**Finding the biaxial strain in the (001) plane at which WMo (Cmme) reaches a target in-plane stress**

At which biaxial strain in the (001) plane does the in-plane stress of WMo (Cmme) reach 6.244 GPa, within 0.700 GPa? Calculations with PBE in SIESTA 5.4.2 answer this. Runs can only be done at -1.5, -0.75, +0.75 and +1.5 %. Nothing in between is available.

The search begins at -1.5 %, with a result of -8.008 GPa. So far the result is too low. It is known that more stretching needs more tensile stress. This points to +0.75 % as the next setting, and it gives 3.421 GPa. Joining the last two results by a straight line gives about +1.31 % for the target. At +1.5 %, the nearest setting, the result is 6.546 GPa. This lies within the tolerance, and the search ends.